I looked for the biaxial strain in the (001) plane at which the minimum direct gap of GaInP2 (I-42d) reaches 1.074 eV, within 0.020 eV, by calculating it with PBEsol in Quantum ESPRESSO. Only -3, -1.5, 0, +1.5 and +3 % can be used as settings.

Starting at −1.5 %, I obtain 1.144 eV. Because the result is too high and a single point gives no direction, the next run was at 0 %. It yields 1.088 eV. This falls within the tolerance, which ends the search after two runs.